## Locating the strain along [010] under uniaxial stress at which Ti3NiSi4 (Pm) reaches a target mean nearest-neighbour distance

The aim is to find the strain along [010] under uniaxial stress that brings the mean nearest-neighbour distance of Ti3NiSi4 (Pm) to 2.4212 Å, within 0.0004 Å. We answer this with r2SCAN in VASP. The available settings are limited to 0, +0.5, +1 and +1.5 %.

At 0 %, the first calculation yields 2.4191 Å. We know that stretching a crystal usually moves its atoms apart. As the present value is too low, the search continues with +1 % and obtains 2.4245 Å. A straight line through the last two runs reaches the target at about +0.39 %. The nearest available setting is +0.5 %, which gives 2.4214 Å. This satisfies the tolerance, and the search concludes.